**Determination of the biaxial strain in the (001) plane that yields a prescribed mean nearest-neighbour distance in Al3Ga3Ni2Pt2 (Pm)**

The biaxial strain in the (001) plane at which the mean nearest-neighbour distance of Al3Ga3Ni2Pt2 (Pm) reaches 2.499 Å, within 0.001 Å, is sought here by calculations with PBE in VASP 6.6.1. The settings considered here are restricted to -1.5, 0, +1.5 and +3 %.

The first run, at 0 %, yields 2.489 Å. It is known that stretching a crystal usually moves its atoms apart. With the current value too low, the calculation was therefore repeated at +1.5 %, which yielded 2.496 Å. Although the value moved toward the target, it did not reach it, and the search is continued at +3 %, which gives 2.499 Å. The result is therefore sufficiently close to the target of 2.499 Å, and no further runs were needed.